Screening crystals of space group Pmm2 by mean nearest-neighbour distance

This section searches 12 crystals of space group Pmm2 for a mean nearest-neighbour distance of 2.190 Å within 0.030 Å. Each candidate is calculated in turn with PET-MAD-S 1.6 in UPET 0.3.1. Each candidate comes with a known mean atomic mass, collected in the table below.

```
candidate	mean atomic mass (u)
Ti2V2Si3Ge	44.31
ZrHfNb2O8	48.63
CaCdAsI	88.58
ZrHf2TaSi4	92.69
AlGaAsP	50.65
Zr3Hf2Ti3Si8	62.43
TiIr2W	154.04
TiTa2MoSi8	60.87
KLiAgI3	89.10
Si3GeSnC3	38.95
Si11C	26.75
TiCdSeC	62.81
```

Among crystals of space group Pmm2, a higher mean atomic mass mostly goes with a larger mean nearest-neighbour distance, according to earlier results. The search uses this to pick the next candidate.

The search starts at CaCdAsI, whose mean nearest-neighbour distance is 2.768 Å.

This is too high, so we turn to a crystal with a lower mean atomic mass: Si11C, with 26.75 u, which gives 2.202 Å.

This crystal meets the target of 2.190 Å, and the search stops.